This search covers 15 crystals that contain molybdenum. The goal is a Fermi velocity of 7.461 ×10⁵ m/s, within 0.200 ×10⁵ m/s. Candidates are calculated one at a time with PBE in FLEUR. The structures used here come from an earlier relaxation with PBEsol.

Each candidate comes with a known mean atomic mass. Here are the values.

| candidate | mean atomic mass (u) |
|---|---|
| MoP (P6_3/mmc) | 63 |
| MoAs (NiAs type) | 85 |
| NbMoSiC (P3m1) | 57 |
| WMo (Imma) | 140 |
| TiMoC (R3m) | 52 |
| WMoC2 (R-3m) | 76 |
| FeMoBiP (P3m1) | 98 |
| HfMoSi (P3m1) | 101 |
| TiMo2 (I4/mmm) | 80 |
| RuMo (P4/mmm) | 99 |
| Ru3Mo (Pmmm) | 100 |
| NbWMo2 (P2/m) | 117 |
| IrMo (WC type) | 144 |
| TaW2Mo (P4mm) | 161 |
| MoS3 (ReO3 type) | 48 |

For crystals that contain molybdenum, earlier results link two properties. A higher mean atomic mass mostly comes with a higher Fermi velocity. We pick candidates with this in mind.

1. We start with MoS3. The result is 5.436 ×10⁵ m/s.
2. We are below the target. Next is MoAs, with a higher mean atomic mass of 85 u. Its result is 5.238 ×10⁵ m/s.
3. The result for MoAs moved away from the target. This goes against the rule of thumb. So the mean atomic mass is not all that counts. We continue the search. We are below the target. Next is WMo, with a higher mean atomic mass of 140 u. Its result is 7.126 ×10⁵ m/s.
4. The last two results give a linear estimate. The target should lie at a mean atomic mass of about 150 u. Among those left, IrMo is closest at 144 u. It yields 5.873 ×10⁵ m/s.
5. The value for IrMo is further from the target than before. The mean atomic mass alone does not decide the outcome. We keep searching. We are below the target. Next is TaW2Mo, with a higher mean atomic mass of 161 u. Its result is 7.508 ×10⁵ m/s.

This is the crystal we were looking for. The search stops here.